Here we go through 13 crystals that contain sulfur, calculating the band gap of one at a time with PBE0@PBE in GPAW, until one reaches 2.03 eV within 0.05 eV. The structures used here come from an earlier relaxation with PBE+D3(BJ).

The mean atomic mass is already known for every candidate and is listed below.

```
candidate           mean atomic mass (u)
Bi2Sb2Se3S3 (Cm)                    99.5
Bi2Sb2Te2Se3S (Pm)                 118.6
WS2 (R3m)                           82.7
Sn2Se3S (P-3m1)                     84.4
Hf3Se2S4 (Cm)                       91.3
Hf4SeS7 (P3m1)                      84.8
Mo2TeS3 (Cm)                        69.3
Zn2SO4 (P2/c)                       32.4
Ga4TeSe2S (P2/m)                    74.6
WMoS4 (C2/m)                        68.0
Sn2Se3S (Cm)                        84.4
WMo3Se3S5 (Pm)                      72.4
ZrHf3S8 (P-3m1)                     73.6
```

Earlier results for crystals that contain sulfur show that those with a higher mean atomic mass mostly have a smaller band gap. This guides the choice of candidates.

The search begins with Zn2SO4. Its calculated band gap is 4.30 eV.

Too high, so we pick a higher mean atomic mass. For Hf4SeS7, with 84.8 u, we get 1.91 eV.

From the last two results, a linear estimate suggests a mean atomic mass of about 82.2 u. We take WS2, the nearest remaining crystal at 82.7 u, and get 2.01 eV.

This crystal meets the target of 2.03 eV, so the search stops after three runs.